# Screening films with (111) faces for a target surface energy

Target: a surface energy of 1.329 J/m², within 0.090 J/m², among 10 films with (111) faces. Each candidate is calculated in turn using PBE in Quantum ESPRESSO.

Earlier calculations supply the mean nearest-neighbour distance for the candidates, tabulated here.

| candidate | crystal structure | film | mean nearest-neighbour distance (Å) |
|---|---|---|---|
| Cu3Pd(111) | Cu3Au type | 4.3 Å | 2.580 |
| Co(111) | fcc | 8.1 Å | 2.430 |
| In2Pt(111) | antifluorite | 14.9 Å | 2.792 |
| CoSi2(111) | fluorite | 9.3 Å | 2.306 |
| In2Au(111) | antifluorite | 3.9 Å | 2.837 |
| Cu2O(111) | Pn-3m | 10.0 Å | 1.858 |
| Ni3Pd(111) | Cu3Au type | 6.3 Å | 2.517 |
| Cs2SnI6(111) | Fm-3m | 13.9 Å | 3.178 |
| Mo(111) | bcc | 8.2 Å | 2.579 |
| Ta(111) | bcc | 3.8 Å | 2.566 |

Among films with (111) faces, a larger mean nearest-neighbour distance has mostly gone with a lower surface energy in earlier results. The choice follows this. First comes Ni3Pd(111). Its surface energy is 1.720 J/m². Above target. Next is Mo(111), whose mean nearest-neighbour distance is larger, at 2.579 Å. It returns 3.091 J/m². Against the rule of thumb, Mo(111) lands further from the target. The mean nearest-neighbour distance alone does not decide the outcome, and the search goes on. As the value is above the target, Cs2SnI6(111) is chosen next for its larger mean nearest-neighbour distance of 3.178 Å. It yields 0.041 J/m². By a linear estimate, the target corresponds to a mean nearest-neighbour distance of about 2.925 Å. Of the remaining candidates, In2Au(111) is closest at 2.837 Å. Its result is 0.459 J/m². As the value is below the target, Cu3Pd(111) is chosen next for its smaller mean nearest-neighbour distance of 2.580 Å. It yields 1.374 J/m². The search ends with this crystal, which meets the target after five runs.